The question addressed was which of 9 crystals that contain niobium would have a Young's modulus of 423.20 GPa with a tolerance of 10.00 GPa. Calculations with PET-OMat-S in UPET were performed on one candidate at a time.

For each candidate, the formation energy obtained in earlier calculations is listed in the table that follows.

| candidate | structure | formation energy (eV/atom) |
|---|---|---|
| NbMoSi4 | Cmmm | -0.46 |
| TaNbN2 | Pm | -1.12 |
| Ta3Nb2C5 | R-3m | -0.59 |
| Ta3Nb5P8 | P3m1 | -0.96 |
| NbInPt | half-Heusler | -0.40 |
| TiNbAl12W2 | I4/mmm | -0.28 |
| NbWSi4 | Amm2 | -0.20 |
| NbInCS | R3m | -0.12 |
| NbWSi2Ge2 | Cmmm | -0.22 |

For crystals that contain niobium, previous results indicated that the formation energy and the Young's modulus mostly moved in opposite directions, those with a higher formation energy having a lower Young's modulus. This informed the selection. The search began with NbMoSi4, which gave a Young's modulus of 324.46 GPa. Being too low, the result led to the choice of Ta3Nb2C5, a crystal with a lower formation energy of -0.59 eV/atom, which yielded 426.88 GPa. This result identified the crystal that had been sought, after two runs.